Exercise: at which biaxial strain in the (001) plane does the volume per atom of NbV4Si3 (I4/mcm) reach 14.060 Å³, within 0.030 Å³? We answer this with PBEsol calculations in VASP. Consider only 0, +1.2, +2.4 and +3.6 %, since runs at any other setting are not possible here.

At +1.2 %, the calculation yields 13.611 Å³. The value so far is too low. Since stretching a crystal usually gives it more volume, the next setting is +2.4 %. It gives 13.836 Å³. Drawing a straight line through the last two results puts the target near +3.6 %. The closest setting available is +3.6 %. It gives 14.065 Å³. Since this agrees with the target 14.060 Å³ within the tolerance, the search stops here.